**Search among crystals of space group I-42m for a wanted effective hole mass**

We searched 8 crystals of space group I-42m for one with an effective hole mass of 0.34 mₑ, within 0.05 mₑ, calculating the effective hole mass of each candidate in turn with r2SCAN in GPAW.

Earlier calculations had given the minimum direct gap for every candidate. The values were as follows.

```
candidate   minimum direct gap (eV)
SrHfAl2O6                       3.7
Cu2AgPSe4                       0.5
K3TaO8                          4.0
SrTiAl2O6                       2.0
K2CdSiS4                        2.6
Zn2AgBO4                        1.8
Li2CdGeTe4                      1.2
SrZrAl2O6                       3.3
```

For crystals of space group I-42m, earlier results had shown that the minimum direct gap and the effective hole mass mostly rose together, with a larger minimum direct gap giving a larger effective hole mass. We relied on this when choosing.

The first candidate was Cu2AgPSe4, whose effective hole mass came out at 0.20 mₑ.

Because the last result was too low, Li2CdGeTe4, with a larger minimum direct gap of 1.2 eV, was calculated next and gave 0.37 mₑ.

This was the crystal we had been looking for, and the search ended there.